Sought: the pressure at which Cu2Ag3AuSn2 (Amm2) has a density of 11.44 g/cm³, within 0.08 g/cm³. Calculations with PBE in SIESTA. Calculations can be run at 0, 5, 10, 15 and 20 GPa and at no other settings.

Run 1 at 0 GPa: 10.26 g/cm³.

5 GPa comes next, because the value is too low and pressure raises the density. It yields 10.74 g/cm³.

A straight line through the last two runs reaches the target at about 12.3 GPa. The nearest available setting, 10 GPa, gives 11.14 g/cm³.

The last two runs, joined by a straight line, put the target near 13.7 GPa. At 15 GPa, the closest setting available: 11.49 g/cm³.

That matches 11.44 g/cm³ within tolerance, and the search stops here, after four runs.

All runs, in the order made:

```
pressure (GPa)	density (g/cm³)
0	10.26
5	10.74
10	11.14
15	11.49
```